### Tuning the mean nearest-neighbour distance of CoPdO2 (R-3m) through the biaxial strain in the (0001) plane

Question: at which biaxial strain in the (0001) plane does the mean nearest-neighbour distance of CoPdO2 (R-3m) reach 1.904 Å, within 0.001 Å? Calculations with PET-OMAD-S in UPET answer it. Settings are limited to -1, 0, +1 and +2 %.

Starting at 0 % gives 1.908 Å. The current result is too high. This points to -1 %, because stretching a crystal usually moves its atoms apart, and the run at -1 % gives 1.903 Å. The result is within tolerance, which ends the search after two runs. Exactly 1.904 Å would lie at about -0.80 %, interpolated between runs.